The question in this part is which of 10 crystals of space group Cmcm has a band gap of 4.56 eV, within 0.05 eV, where the band gap is calculated for one candidate at a time with r2SCAN+rVV10 in the unnamed code.

For each of the candidates, the formation energy had already been calculated previously, and the values are listed below.

| candidate | formation energy (eV/atom) |
|---|---|
| CsY2CuS4 | -1.995 |
| SrPtS2O | -1.230 |
| WSe3 | 0.014 |
| KY2CuS4 | -2.011 |
| NaY2CuS4 | -1.949 |
| Hf3Co2Si3 | -0.837 |
| CaCo2O4 | -1.861 |
| RbY2CuS4 | -2.006 |
| KTaO3 | -2.661 |
| Y2TlCuS4 | -1.765 |

Earlier results for crystals of space group Cmcm show that those with a higher formation energy mostly have a smaller band gap, and this trend was used to guide the choice of candidates. I started with CsY2CuS4, and its band gap comes out as 1.21 eV. Because the last result is too low, KTaO3 was taken next, as its formation energy of -2.661 eV/atom is lower, and the calculation gives 4.56 eV. As this falls within the allowed deviation from 4.56 eV, this crystal is the one that was sought, and the search stopped here.